# Pressure as a means of setting the maximum zone-centre phonon frequency without LO shift of SrSiO3 (cubic perovskite)

For SrSiO3 (cubic perovskite), the question is which pressure brings the maximum zone-centre phonon frequency without LO shift to 633.7 cm⁻¹, within 4.0 cm⁻¹. This is answered by calculations with r2SCAN in the unnamed plane-wave code. Runs are limited to 0, 5, 10 and 15 GPa, and no intermediate settings are available.

At 5 GPa, the starting point, the result is 660.6 cm⁻¹. Because this is above the target and one run cannot show the trend, a second run at 0 GPa is needed. It yields 634.7 cm⁻¹. The result is within the tolerance of the target value, so no further runs are needed.